For Ti5Se4 (I4/m), we want the biaxial strain in the (001) plane that gives a mean nearest-neighbour distance of 2.5932 Å within 0.0010 Å. Calculations with PBE in the unnamed code settle this. Only the settings -1.5, -0.75, 0, +0.75 and +1.5 % are available for runs.

At 0 %, the first result is 2.6109 Å. Our value is too high. It is known that stretching a crystal usually moves its atoms apart. Following that, we try -1.5 % and obtain 2.5928 Å. That is within the tolerance, which ends the search after two runs.